The task: among 9 crystals with the Heusler structure that contain germanium, find one with a minimum optical phonon frequency of 185.92 cm⁻¹, within 4.00 cm⁻¹. Each candidate takes a PBE calculation in GPAW, run one after another. Each candidate's mean nearest-neighbour distance is known from earlier calculations and is shown below.

\begin{tabular}{lr}
\hline
candidate & mean nearest-neighbour distance (Å) \\
\hline
MnFe2Ge & 2.469 \\
Ru2SiGe & 2.589 \\
MnRh2Ge & 2.637 \\
MnCo2Ge & 2.486 \\
ZnCo2Ge & 2.488 \\
LiAg2Ge & 2.786 \\
Ni2RuGe & 2.532 \\
MnNi2Ge & 2.514 \\
AlNi2Ge & 2.524 \\
\hline
\end{tabular}

We can use a trend from earlier results: in crystals with the Heusler structure that contain germanium, a larger mean nearest-neighbour distance usually comes with a lower minimum optical phonon frequency. Candidate one is MnNi2Ge, and its minimum optical phonon frequency is 131.86 cm⁻¹. Too low. We pick a crystal with a smaller mean nearest-neighbour distance, MnFe2Ge (2.469 Å), and get 226.26 cm⁻¹. Draw a straight line through the last two results: it reaches the target at a mean nearest-neighbour distance of about 2.488 Å. Among those left, ZnCo2Ge with 2.488 Å is nearest. Its result is 183.91 cm⁻¹. This crystal meets the target within the tolerance, and the search ends after three runs.